At which biaxial strain in the (0001) plane does the isotopically pure lattice thermal conductivity at 300 K of GaCuO2 (R-3m) reach 21.2 W/(m K)? A deviation of 0.4 W/(m K) is allowed. The runs use PET-OMat-S in UPET. The settings at which a calculation may be performed are restricted to -1.2, 0, +1.2 and +2.4 %.

The search begins at 0 %. There the value is 18.5 W/(m K). The value is too low. With one run, the direction is open. A second run at +1.2 % yields 16.2 W/(m K). A linear estimate puts the target near -1.4 %. The nearest setting available is -1.2 %. There the result is 21.2 W/(m K). This is within the tolerance. The search ends here.

The next table gathers the runs. Each row is one run, in the order it was made.

| strain (%) | lattice thermal conductivity at 300 K, single isotopes (W/(m K)) |
|---|---|
| 0 | 18.5 |
| 1.2 | 16.2 |
| -1.2 | 21.2 |